# Matching a target effective hole mass among crystals that contain scandium

The effective hole mass of 11 crystals that contain scandium is not yet known. One with 0.630 mₑ, within 0.080 mₑ, is wanted. They are calculated one at a time with PW91 in GPAW. All calculations start from structures relaxed with PBEsol.

Earlier calculations give the band gap for each candidate. They are listed below.

| candidate | band gap (eV) |
|---|---|
| ScGaSi2O7 (C2) | 4.219 |
| LiScTe2 (R-3m) | 0.393 |
| ScAlInN3 (I4mm) | 0.819 |
| ScInCu2O4 (P312) | 1.306 |
| ScNbO4 (P-4m2) | 1.881 |
| Sc2AlN3 (Imm2) | 2.388 |
| Sc2AlGaO6 (R3) | 4.460 |
| Sc2InN3 (P-3m1) | 1.055 |
| Sc2Al2GaInN6 (P1) | 2.057 |
| ScTaO4 (P-4m2) | 2.573 |
| ScInSi2O7 (C2) | 3.708 |

The candidates are crystals that contain scandium. In earlier results for such crystals, a larger band gap mostly went with a larger effective hole mass. This rule guides the search. The search starts with ScTaO4. The result is 1.218 mₑ. The result lies above the target. Next is ScNbO4, with a smaller band gap of 1.881 eV. It gives 1.278 mₑ. Against the rule of thumb, ScNbO4 moved the result further from the target. The band gap alone does not settle it. The search continues. Since the value is too high, ScAlInN3 is chosen for its smaller band gap of 0.819 eV. Its result is 0.676 mₑ. This crystal is the one sought. No further candidates need checking.